Question: which strain along [001] under uniaxial stress gives GaBi (zinc blende) a transverse strain of -0.29 %, to within 0.05 %? Runs with GPAW 26.7.0 at the r2SCAN level settle it. The possible settings are -1.6, -0.8, +0.8 and +1.6 %, and no others.

The first run, at -0.8 %, gives 0.27 %.

With the value too high and given that a crystal that is stretched in one direction usually shrinks across it, the search continues at +0.8 %: -0.26 %. That matches -0.29 % within tolerance, so the search stops here, after two runs.